## Finding the share of Ga replaced by Al that gives Nb3Ga3N8 (Pm) a chosen density

The aim is to find the share of Ga replaced by Al at which Nb3Ga3N8 (Pm) has a density of 4.76 g/cm³, within 0.05 g/cm³. The runs were made with rev-vdW-DF2 in CP2K 2026.2. Calculations can be run only at the settings 0, 33.3, 66.7 and 100 %, so the answer has to be taken from among these values.

Starting at 100 %, the calculation gives 4.14 g/cm³. The search began at the edge of the available settings, where the result came out too low. This leaves one direction open, and the run with 33.3 % gives 4.74 g/cm³. Since this falls within the tolerance, the search is complete after two runs.